The Grüneisen parameter of crystals with the antifluorite structure: looking for a match

Calculations with PBEsol in VASP 6.6.1 are used to identify which of 13 crystals with the antifluorite structure reaches a Grüneisen parameter of 1.311, within 0.030. The candidates are treated one at a time. Previous calculations have established the bulk modulus of all the candidates, which are summarised in the table below.

```
candidate  bulk modulus (GPa)
Hg2Ge                      55
In2Pt                     108
Rh2P                      255
Ru2P                      271
Rb2O                       27
Li2S                       42
K2S                        20
Ga2Pd                     109
Rb2Te                      13
Ca2Si                      39
K2Te                       14
Pd2Si                     182
Al2Pt                     140
```

Previous results for crystals with the antifluorite structure reveal that the bulk modulus and the Grüneisen parameter tend to rise together, those with a higher bulk modulus mostly having a larger Grüneisen parameter. This helps to narrow the search.

The first calculation, for Al2Pt, yields 1.538. Too high, then. Moving to a lower bulk modulus leads to In2Pt (108 GPa), for which the calculation returns 1.935. With In2Pt, the value moved in the wrong direction, a reminder that the bulk modulus is only a rough guide. The search proceeds. Since the value is too high, the next candidate should have a lower bulk modulus. Rb2Te, with 13 GPa, gives 1.313. With this value close to 1.311, the search has found its crystal after three runs.